Using PBEsol in VASP 6.6.1, I vary the biaxial strain in the (001) plane until the density of ZrHfO4 (P2_1/m) is 8.614 g/cm³ to within 0.020 g/cm³. Runs are possible at -1.6, -0.8, 0, +0.8 and +1.6 % and at no other setting.

I started at +0.8 % and got 8.358 g/cm³. The current value is too low, and stretching a crystal usually lowers its density. That points me to −0.8 %, which came out at 8.522 g/cm³. By a straight line through the last two results, the target lies at about −1.70 %. I ran the nearest setting, −1.6 %, and got 8.605 g/cm³. That matches 8.614 g/cm³ within tolerance. Done.